Searching crystals that contain oxygen for a target band gap

Which of 12 crystals that contain oxygen has a band gap of 4.34 eV, to within 0.10 eV? We calculate the band gap one candidate at a time with PW91 in SIESTA.

Here are the formation energies of the candidates, from calculations done before.

```json
[
  {"candidate": "HfTiPb2O6", "structure": "Amm2", "formation energy (eV/atom)": -2.604},
  {"candidate": "LiMnPO4", "structure": "R-3", "formation energy (eV/atom)": -2.134},
  {"candidate": "Sr2ScTaO6", "structure": "P4/mmm", "formation energy (eV/atom)": -3.302},
  {"candidate": "Hf2TiNbO8", "structure": "Cm", "formation energy (eV/atom)": -3.175},
  {"candidate": "VInO4", "structure": "I4_1/a", "formation energy (eV/atom)": -2.034},
  {"candidate": "TiIrO4", "structure": "Cmmm", "formation energy (eV/atom)": -1.983},
  {"candidate": "Sr2TiSnO6", "structure": "P4/mmm", "formation energy (eV/atom)": -2.765},
  {"candidate": "IrW2MoO8", "structure": "Cmm2", "formation energy (eV/atom)": -1.803},
  {"candidate": "La2Hf2O7", "structure": "Fd-3m", "formation energy (eV/atom)": -3.658},
  {"candidate": "BaSrHfTiO6", "structure": "Cm", "formation energy (eV/atom)": -3.387},
  {"candidate": "LaTaSn2O6", "structure": "R-3", "formation energy (eV/atom)": -2.453},
  {"candidate": "AlInO3", "structure": "Cm", "formation energy (eV/atom)": -2.171}
]
```

Among crystals that contain oxygen, a higher formation energy has in earlier results mostly gone with a smaller band gap, and we use this to pick the next candidate. First we calculate Hf2TiNbO8 and obtain 0.00 eV. That falls short. A crystal with a lower formation energy is next, namely La2Hf2O7 at −3.658 eV/atom, giving 4.27 eV. The search ends with La2Hf2O7, which gives 4.27 eV. This took two runs.